Search over strain along [100] under uniaxial stress for a given transverse strain of SiGeO4 (Cmmm)

This search determines the strain along [100] under uniaxial stress that gives SiGeO4 (Cmmm) a transverse strain of −0.385 % within 0.040 %. Each run is a rigid-ion Morse calculation in LAMMPS. Results can be obtained for -1.6, -0.8, +0.8 and +1.6 %, and for no setting in between or beyond.

The initial run is at +0.8 %. It gives −0.202 %. The last result is too high. Given that a crystal that is stretched in one direction usually shrinks across it, the search moves to +1.6 %. This setting yields −0.393 %. The value falls inside the tolerance, which ends the search. The exact target of −0.385 % lies at about +1.566 % when interpolated between the runs.